The Grüneisen parameter of crystals of the NiAs type: looking for a target value

The question in this section is which of 14 crystals of the NiAs type has a Grüneisen parameter of 2.11, to within 0.03. The Grüneisen parameter was calculated one candidate at a time with PBEsol in Quantum ESPRESSO. The shear modulus of each candidate is already known from earlier calculations and is listed in the table below.

```
candidate  shear modulus (GPa)
VAs                      89.90
PdSb                     34.11
AlRh                     75.29
AuSn                     23.69
AlAg                     30.55
CdS                      15.97
TaN                     229.47
RhTe                     39.85
NbC                     147.92
TiS                     104.82
MoP                     156.85
PdTe                     23.96
PtSn                     47.79
TiAs                     68.92
```

For crystals of the NiAs type, earlier results suggest that a higher shear modulus usually goes with a smaller Grüneisen parameter. This trend helped to decide which candidate to try next.

I began with AlRh, which gives 1.97. The value is below the target, so the next candidate has a lower shear modulus. This is PtSn (47.79 GPa), which gives 2.02. As this is too low, a crystal with a lower shear modulus was needed, and PdSb, at 34.11 GPa, gives 2.10. This is close enough to 2.11 to meet the tolerance, so this crystal is the one that was wanted.